Which biaxial strain in the (001) plane gives Hf2AlNi2 (P4/mbm) a density of states near the Fermi level of 0.63 states/eV per atom, to within 0.01 states/eV per atom? Calculations with PBEsol in SIESTA are used to find out. Structural relaxation was carried out separately, with PBE, prior to these calculations. Consider only -0.8, 0, +0.8 and +1.6 %, since runs at any other setting are not possible here.

The run at -0.8 % returns 0.70 states/eV per atom. The first value is too high, and it was obtained at an end of the range. Only one direction is left. Setting +0.8 % gives 0.63 states/eV per atom. This lies within the tolerance, and the search ends.